The aim is to find the pressure that brings the minimum direct gap of CdF2 (fluorite) to 3.43 eV within 0.01 eV. We calculate this with WC in Quantum ESPRESSO 7.5. We compute this quantity only at 0, 3, 6, 9 and 12 GPa.

The search begins at 0 GPa, which yields 3.34 eV.

Because the first run sits at an extreme setting and its value falls short of the target, every remaining candidate lies on one side. The next run uses 6 GPa and yields 3.43 eV.

The run at 6 GPa gives 3.43 eV and meets the target of 3.43 eV, after two runs in total.